Which of these 9 crystals that contain aluminium has a minimum direct gap of 4.473 eV, within 0.200 eV? I calculated the minimum direct gap one candidate at a time with r2SCAN in the unnamed code.

Earlier calculations give the formation energy of every candidate, listed below.

| candidate | structure | formation energy (eV/atom) |
|---|---|---|
| YAlN2 | P3m1 | -1.433 |
| LuAl3O6 | R3 | -3.366 |
| CaHfAl2O6 | R32 | -3.345 |
| ScAlGa2O6 | P-6m2 | -2.621 |
| NbAlO4 | P-4m2 | -2.879 |
| GaAlSb2 | I-42d | -0.249 |
| Al2SbAs | Pmn2_1 | -0.425 |
| AlInB2P4 | Amm2 | -0.167 |
| AlGaIn2As4 | P-4m2 | -0.444 |

For crystals that contain aluminium, previous results show the minimum direct gap is mostly smaller where the formation energy is higher. We use this to pick the next candidate.

NbAlO4 goes first and comes out at 2.619 eV. Too low. Going to a lower formation energy, I picked LuAl3O6 (-3.366 eV/atom), which gives 5.987 eV. The last two results, joined by a straight line, point to a formation energy of about -3.147 eV/atom. Among the candidates left, CaHfAl2O6 is nearest, with -3.345 eV/atom, and gives 4.562 eV. This result fits, so this crystal is the answer and the search ends.